Search over share of Se replaced by S for the target maximum zone-centre vibration frequency of PbSe (rock salt)

The aim here is to find the share of Se replaced by S at which PbSe (rock salt) has a maximum zone-centre vibration frequency of 48 cm⁻¹, to within 1 cm⁻¹. The runs were done with SevenNet-0 in SevenNet. Calculations are available only at the following settings: 0, 25, 50, 75 and 100 %.

At 75 %, the starting point, the result is 76 cm⁻¹. The result lies above the target. To learn which way to move, a second run was made at 100 %, and it gives 77 cm⁻¹. That moved away from the target. Going the other way, to 25 %, gives 59 cm⁻¹. The direction was right, but the step fell short. The next run, at 0 %, gives 48 cm⁻¹. That meets the target within the tolerance, which ends the search after four runs.